Using PBEsol in VASP 6.6.1, I search for the biaxial strain in the (11-20) plane that gives In5As3P2 (R3m) a volume per atom of 27.108 Å³, with a tolerance of 0.050 Å³. In this workflow I am limited to the settings -1.5, -0.75, 0, +0.75 and +1.5 %.

The first run, at -0.75 %, gives 26.836 Å³.

At this point the result was too low. It is known that stretching a crystal usually gives it more volume, so the next run used 0 % and gave 27.088 Å³.

With that, the target is met and no further runs are needed.